We have 12 single layers and want one with an electron affinity of 3.852 eV, within 0.100 eV. The electron affinity is calculated for one candidate at a time, with PBEsol using CP2K. The table below lists the band gap of each candidate, taken from earlier calculations.

```
candidate   band gap (eV)
AlBN2               3.931
BiSbSe3             0.599
AlN                 3.350
GaS                 2.482
ZrHf2S6             1.097
GaIn5Te6            1.534
BiSbTeSe2           0.832
Ge2Sb2S5            0.550
Sn3Se4S2            0.912
Sc2PbTe4            0.730
AlAs                1.195
Hf4PtSnS12          1.318
```

Among single layers, earlier results show a general pattern: where the band gap is larger, the electron affinity is mostly smaller. This helps guide the search. For the first candidate, BiSbSe3, the electron affinity is 5.013 eV. This is too high, so a crystal with a larger band gap comes next: GaIn5Te6, with 1.534 eV. It gives 3.800 eV. That is close enough to 3.852 eV, and the search ends with this crystal.